The minimum direct gap of crystals that contain germanium and selection of a candidate with the target value

The aim was to find which of 12 crystals that contain germanium has a minimum direct gap of 1.98 eV to within 0.07 eV. Candidates were calculated one after another with SIESTA at the PBE level. All calculations were performed on geometries previously relaxed with PBEsol.

The candidates are listed below together with their known mean atomic mass.

| candidate | mean atomic mass (u) |
|---|---|
| TiGeO4 (P-42_1m) | 30.75 |
| Hf2SiGeO8 (Cmmm) | 48.81 |
| SiGe (R3m) | 50.36 |
| Ru2SiGe (P2_1) | 75.71 |
| SiGe3O8 (C2/m) | 31.16 |
| Sr2Ca2SiGe (Pmn2_1) | 59.35 |
| ZnGeN2 (Pna2_1) | 41.51 |
| ZrGeO4 (Cmmm) | 37.98 |
| Al2Ga2GeO8 (C2/m) | 30.31 |
| Zr2SiGeO8 (Pm) | 34.26 |
| SiGeSn2O8 (Immm) | 38.84 |
| Zr2HfGeO8 (P-4m2) | 46.80 |

Earlier results for crystals that contain germanium show that those with a higher mean atomic mass mostly have a smaller minimum direct gap. This trend was used to guide the choice of candidates. Initially, Sr2Ca2SiGe was calculated, and its minimum direct gap was found to be 0.43 eV. A crystal with a lower mean atomic mass was required, since the result was too low. For SiGe3O8, with 31.16 u, the calculation yielded 1.95 eV. Agreement within the tolerance was thereby obtained, and the search among the crystals was ended after two runs.